We look for a crystal with a band gap of 0.301 eV, give or take 0.070 eV, among 9 films that contain aluminium. The calculations use PBEsol in VASP 6.6.1 and are done for one candidate at a time. The table below lists the mean nearest-neighbour distance for each candidate, taken from earlier calculations.

<table>
<tr><th>candidate</th><th>crystal structure</th><th>film</th><th>mean nearest-neighbour distance (Å)</th></tr>
<tr><td>MgAl2Cu(001)</td><td>Cmcm</td><td>7.1 Å</td><td>2.50</td></tr>
<tr><td>AlCo3Ag2(11-20)</td><td>–</td><td>8 Å, Al at the surface</td><td>2.40</td></tr>
<tr><td>AlB3PN3(010)</td><td>Cm</td><td>7.0 Å</td><td>1.55</td></tr>
<tr><td>AlFeCo2(110)</td><td>Heusler</td><td>6.0 Å</td><td>2.39</td></tr>
<tr><td>AlP(11-20)</td><td>wurtzite</td><td>7.7 Å</td><td>2.33</td></tr>
<tr><td>Al2Ga3Sb4P(100)</td><td>Imm2</td><td>8.5 Å</td><td>2.56</td></tr>
<tr><td>AlInAg2Se4(100)</td><td>I-4</td><td>9.0 Å</td><td>2.43</td></tr>
<tr><td>LiAl(110)</td><td>Fd-3m</td><td>9.0 Å</td><td>2.70</td></tr>
<tr><td>AlGaInP3(010)</td><td>Imm2</td><td>4.0 Å</td><td>2.33</td></tr>
</table>

Since earlier results for films that contain aluminium show the band gap mostly falling as the mean nearest-neighbour distance rises, we choose candidates with this in mind.

A calculation for AlInAg2Se4(100) comes first and yields 0.638 eV.

Too high. We therefore choose Al2Ga3Sb4P(100), whose mean nearest-neighbour distance is larger (2.56 Å), and find 0.338 eV.

Since this crystal meets the target, the search is finished after two runs.